The task is to find the pressure at which the lattice parameter c of Ge3SnSe2S2 (Imm2) reaches 11.303 Å, to within 0.060 Å. Calculations with MACE-MPA-0 in MACE 0.3.16 are used to answer it. Calculations can only be run at the following settings: 0, 0.5, 1 and 2 GPa.

Starting at 0 GPa, the value obtained is 12.471 Å. It is known that pressure usually shortens the lattice parameters. As the present value is too high, the next run uses 1 GPa, which returns 11.456 Å. The step helped but did not go far enough. The next run, at 2 GPa, gives 11.291 Å. The value falls within tolerance, which concludes the search after three runs. For exactly 11.303 Å, interpolation between the runs gives a setting of about 1.927 GPa.